For ZnCd2HgTe4 (I-4), the share of Cd replaced by Mg is sought at which the band gap comes to 0.717 eV, with a tolerance of 0.070 eV. Each run uses GLLB-SC as implemented in GPAW. Structural relaxation preceded the calculations and was carried out with PBE. The available runs are restricted to the settings 0, 25, 50, 75 and 100 %.

The search starts at 100 %, where the result is 2.168 eV. Because the initial run was made at the extreme setting and its value was too high, the search could continue in one direction only. At 50 % the value is 1.401 eV.

The last two results, joined by a straight line, reach the target at roughly 5 %. At 0 %, the nearest available setting, the result is 0.743 eV. The target of 0.717 eV is reached at 0 %, where the result is 0.743 eV, after three runs.